# Tuning the density of Hf (hcp) through the share of Hf replaced by Zr

The task is to find the share of Hf replaced by Zr at which Hf (hcp) has a density of 9.7 g/cm³, to within 0.3 g/cm³, using calculations with PBE in VASP. The calculations in this exercise can only be run at the following settings: 0, 25, 50, 75 and 100 %.

As a starting point we take 25 %, and the result is 11.5 g/cm³. That is above the target, but one point is not enough to know in which direction to move. A second run at 75 % gives 8.1 g/cm³. A straight line through the last two runs reaches the target at about 51 %. The nearest available setting is 50 %, and it gives 9.8 g/cm³. Since the value now falls within the tolerance, no further runs are needed, and the search finishes after three runs.